Finding the pressure at which LaLuO3 (P3m1) reaches a target lattice parameter c

The question: at which pressure does the lattice parameter c of LaLuO3 (P3m1) reach 5.7963 Å, within 0.0100 Å? We answer it with PBEsol calculations in VASP. The available settings are 0, 3, 6 and 12 GPa. No other values can be run.

First run: 0 GPa. Result: 5.8726 Å. We try 6 GPa next, because the value is too high and pressure usually shortens the lattice parameters. The run gives 5.7248 Å. A straight line through the last two runs reaches the target at about 3.1 GPa. The nearest available setting is 3 GPa. It gives 5.7957 Å. That is close enough to 5.7963 Å. We stop here.